### Finding a target elastic constant C33 among crystals of space group I-4m2

Among 9 crystals of space group I-4m2, I looked for one with an elastic constant C33 of 267 GPa to within 10 GPa, running SevenNet-0 in SevenNet on one candidate after the other. Here is the volume per atom of each candidate, taken from earlier calculations:

```
candidate,volume per atom (Å³)
Hf2SiGeO8,11.43
Ti2SiGeO8,10.42
Al5AsP4,21.30
Al2CuPSe2,21.68
Zr2SiGeO8,11.78
HfVCoSi2,14.38
LaGdP2O8,13.39
GaIn4Bi3As2,34.09
TiMoC,12.79
```

Earlier results for crystals of space group I-4m2 show that those with a larger volume per atom mostly have a lower elastic constant C33. That guides the choice of the next candidate.

1. Starting with TiMoC, the calculated elastic constant C33 is 280 GPa.
2. The last result lies above the target. Going to a larger volume per atom, the choice is LaGdP2O8 with 13.39 Å³, giving 302 GPa.
3. The value for LaGdP2O8 went away from the target despite its volume per atom, so that property alone does not settle it. The search goes on from here. To bring the value down, the next candidate has a larger volume per atom: HfVCoSi2 (14.38 Å³). The result is 268 GPa.

That matches the target within the tolerance, so the search stops with this crystal.